In this example we want to find the strain along [001] under uniaxial stress at which the band gap of BaSnO3 (cubic perovskite) comes to 2.46 eV, within 0.01 eV. We answer this with calculations using HSE06@PBE in GPAW. The structures used here were not relaxed with the same method but had been relaxed beforehand with r2SCAN. Only -1, -0.5, 0, +0.5 and +1 % are available as settings for the runs, and any answer must be chosen from among them.

A first run at -1 % gives us 2.57 eV. Since the first run sat at the edge of the available settings and its value was too high, all remaining candidates lie on one side. Of these, 0 % comes next, and it gives 2.50 eV. Using a straight line through the last two points, we estimate that the target lies at about +0.57 %. The run at +0.5 %, the nearest available setting, yields 2.46 eV. The result lies within the tolerance, which means the search is finished. Reaching 2.46 eV took three runs.